Among 11 crystals of four elements, we seek one whose Debye temperature is 287 K within 9 K, calculating candidates one by one with MACE-MPA-0 in MACE 0.3.16. The mean atomic mass of each candidate is already known and listed below.

| candidate | structure | mean atomic mass (u) |
|---|---|---|
| ZrSiN2O | Cc | 33 |
| Al3B2As3P2 | R3m | 39 |
| HfMn2SnO6 | R3 | 50 |
| HfNbPb2O6 | I4mm | 78 |
| ZrHfNbN3 | I4mm | 67 |
| Ca8Bi3PO2 | Amm2 | 72 |
| Co3Pd2MoSi3 | Amm2 | 63 |
| Lu2TaAsO8 | Cm | 61 |
| Zn2InPN4 | I-4 | 42 |
| Ba2TaSbO6 | P4/mmm | 67 |
| CoNi2Si3Ge3 | Imm2 | 53 |

Earlier results for crystals of four elements show that those with a higher mean atomic mass mostly have a lower Debye temperature, and this guides the choice of candidates. Calculation starts with Ba2TaSbO6, whose Debye temperature comes out at 366 K. This is too high, so a crystal with a higher mean atomic mass is next: HfNbPb2O6, with 78 u. It gives 268 K. Following a straight line through the two latest results, the target lies at a mean atomic mass near 76 u, so Ca8Bi3PO2 (72 u), the nearest remaining candidate, is tried and gives 282 K. This is the crystal sought, and the search ends.